### Adjusting strain along [0001] under uniaxial stress to bring MnCo (WC type) to a target Fermi velocity

I want the strain along [0001] under uniaxial stress at which MnCo (WC type) has a Fermi velocity of 3.220 ×10⁵ m/s, to within 0.004 ×10⁵ m/s. The runs are r2SCAN calculations in GPAW 26.7.0. Runs are possible at -3, -1.5, 0, +1.5 and +3 % only, so I have to work with those points.

The first setting I try is 0 %. Result: 3.237 ×10⁵ m/s. Too high, and the direction is unknown after one run. Second run at −3 %: 3.294 ×10⁵ m/s. The linear estimate from the last two runs is about +0.9 %. Nearest setting available: +1.5 %. Result: 3.221 ×10⁵ m/s. That is within the tolerance, so I stop here after three runs.